Our aim is to tune the strain along [110] under uniaxial stress until the maximum zone-centre phonon frequency without LO shift of ReO3 (ReO3 type) equals 747.3 cm⁻¹ within 2.0 cm⁻¹, with every step computed using PBEsol in Quantum ESPRESSO. For this question we are restricted to runs at -2.25, -1.5, -0.75 and 0 %.

At 0 %, the initial run gives a value of 723.8 cm⁻¹. An extreme setting was used for the first run, and the value it produced is too low. This leaves settings on one side only, and the natural next step is −1.5 %. That run gives 747.6 cm⁻¹. This meets the target of 747.3 cm⁻¹ within the tolerance, and so the search is finished. If we interpolate between the calculated points, the value of exactly 747.3 cm⁻¹ corresponds to roughly −1.481 %.